# Setting the in-plane stress of Cs2SnCl6 (Fm-3m) by means of biaxial strain in the (001) plane

At which biaxial strain in the (001) plane does the in-plane stress of Cs2SnCl6 (Fm-3m) come to 0.22 GPa, within 0.02 GPa? The search answers this with r2SCAN calculations in VASP 6.6.1. Calculations are available only at -1.5, -0.75, +0.75 and +1.5 %.

Run 1 is at −1.5 % and gives −0.33 GPa. A result that is too low calls for a change of setting. The change is chosen because more stretching needs more tensile stress. +0.75 % is taken next. It yields 0.14 GPa. The direction is right, the step too short. The next setting is +1.5 %. It yields 0.26 GPa. The target is 0.22 GPa. It lies between the results of +0.75 % and +1.5 %, which are next to each other. Neither is close enough. The best available setting is +1.5 %, giving 0.26 GPa. Interpolating between the two gives about +1.25 %.